This section shows how the biaxial strain in the (001) plane needed for an in-plane stress of 0.28 GPa in FeC5O5 (C2/c) can be found by calculation. We accept a deviation of 0.03 GPa and use rVV10 in the unnamed plane-wave code. It should be kept in mind that runs are possible at -2, -1, +1 and +2 % and at no other settings.

The first run, at −1 %, gives −0.19 GPa. The value so far is too low. We know that more stretching needs more tensile stress, so the next setting to try is +1 %. It gives 0.15 GPa. If we draw a straight line through the last two runs, it meets the target at roughly +1.8 %. We therefore take the nearest available setting, +2 %, and obtain 0.27 GPa. The result meets the target of 0.28 GPa within the tolerance, and no further runs are needed.